We have 16 crystals that contain sodium. We want one whose band gap is 4.473 eV, give or take 0.200 eV. Candidates are calculated one by one with PBE+D3(BJ) in Quantum ESPRESSO. The table shows the volume per atom for every candidate, taken from earlier calculations.

```json
[
  {"candidate": "NaLiHgTe2", "structure": "P-4m2", "volume per atom (Å³)": 30.007},
  {"candidate": "NaGaBr4", "structure": "Cmcm", "volume per atom (Å³)": 33.128},
  {"candidate": "Na2Be2SbAs", "structure": "P-6m2", "volume per atom (Å³)": 20.036},
  {"candidate": "Na5PH2", "structure": "P4/mmm", "volume per atom (Å³)": 20.697},
  {"candidate": "NaInSe2", "structure": "R-3m", "volume per atom (Å³)": 23.615},
  {"candidate": "NaSi2N3", "structure": "Cmc2_1", "volume per atom (Å³)": 10.583},
  {"candidate": "Na4SrS2F2", "structure": "P4/mmm", "volume per atom (Å³)": 25.462},
  {"candidate": "NaF", "structure": "rock salt", "volume per atom (Å³)": 12.529},
  {"candidate": "Na3Sb", "structure": "Fm-3m", "volume per atom (Å³)": 25.008},
  {"candidate": "NaSbTe2", "structure": "P4/mmm", "volume per atom (Å³)": 29.199},
  {"candidate": "KNaZn2F6", "structure": "Fm-3m", "volume per atom (Å³)": 13.367},
  {"candidate": "NaAuICl", "structure": "Pmm2", "volume per atom (Å³)": 26.539},
  {"candidate": "KNaHgTe2", "structure": "P-4m2", "volume per atom (Å³)": 36.541},
  {"candidate": "RbNaCl2O8", "structure": "R3m", "volume per atom (Å³)": 17.916},
  {"candidate": "Na2MgF4", "structure": "I4/mmm", "volume per atom (Å³)": 12.739},
  {"candidate": "NaBiCl4", "structure": "C2/m", "volume per atom (Å³)": 28.094}
]
```

Among crystals that contain sodium, a larger volume per atom mostly goes with a smaller band gap. We use this to choose the next candidate. NaInSe2 comes first. Its band gap is 1.030 eV. That is too low. So we pick a crystal with a smaller volume per atom: NaSi2N3, whose volume per atom is 10.583 Å³. It gives 4.381 eV. That matches 4.473 eV. The search ends after two runs.